**Which biaxial strain in the (001) plane gives ScAlIn2N4 (P2/m) the in-plane stress we want?**

The task is to find the biaxial strain in the (001) plane at which ScAlIn2N4 (P2/m) has an in-plane stress of -4.0 GPa, within 0.8 GPa, using PBE calculations in the unnamed code. The search is confined to -2, -1, +1 and +2 %, as these are the only settings at which runs can be made.

The search opens at +2 %, with a result of 7.4 GPa.

The result so far is too high, and physics points the way: more stretching needs more tensile stress. Moving accordingly to -1 % gives -4.3 GPa.

With that, the target of -4.0 GPa is met within the tolerance after two runs.

Strictly, interpolation between the runs suggests -4.0 GPa is hit at about -0.92 %.